## Finding the biaxial strain in the (11-20) plane at which AlGaIn2O6 (R3) reaches a target band gap

The question here is at which biaxial strain in the (11-20) plane the band gap of AlGaIn2O6 (R3) reaches 1.929 eV, within 0.007 eV. Calculations with PBE in CP2K 2026.2 are used to answer it. The crystal structures had been relaxed beforehand with PBEsol. Only the settings 0, +0.5, +1 and +1.5 % were available for the runs.

At 0 %, the first run yields 2.074 eV. A value that is too high at an end of the range leaves just one direction to go. So the search moves to +0.5 %. This run gives 2.028 eV.

The last two runs, joined by a straight line, place the target at about +1.58 %. At +1.5 %, the nearest setting to that, the result is 1.931 eV. Since this result is close enough to the target of 1.929 eV, the search ends.